The biaxial strain in the (0001) plane at which NbMoTeSe3 (P3m1) reaches a target density

The aim is to find the biaxial strain in the (0001) plane at which the density of NbMoTeSe3 (P3m1) reaches 6.950 g/cm³, to within 0.020 g/cm³. The density is calculated with r2SCAN+D3(BJ) in GPAW 26.7.0. Calculations are available only at the following settings: -1, 0, +1 and +2 %.

The search begins at 0 %, which gives 6.842 g/cm³.

The next run uses -1 % and gives 6.953 g/cm³. This choice follows from the value so far being too low, since stretching a crystal usually lowers its density. This is within the tolerance, and the search ends after two runs.